We sought, among 9 crystals of two elements, a crystal with a minimum direct gap of 2.98 eV to within 0.40 eV. Candidates were calculated one after another with DD-r2SCANH using VASP 6.6.1. Prior to these calculations, the geometries were relaxed with r2SCAN+rVV10.

The known values of the mean atomic mass for the candidates are given in the following table.

```
candidate         mean atomic mass (u)
CO2 (Cmce)                          15
Se2C (Pa-3)                         57
BN (zinc blende)                    12
BN (P-6m2)                          12
CO2 (rutile)                        15
MoTe2 (P6_3/mmc)                   117
CO2 (Pbcn)                          15
SnO (Pmn2_1)                        67
BN (R3m)                            12
```

Among crystals of two elements, a higher mean atomic mass has mostly been found together with a smaller minimum direct gap in earlier results, and the selection of candidates was guided accordingly.

For BN (zinc blende), the first candidate, the calculation yields 11.45 eV.

Since the result is too high, SnO, whose mean atomic mass is higher at 67 u, was calculated next, giving 3.21 eV.

This crystal thus satisfies the target of 2.98 eV within the tolerance and is the one sought.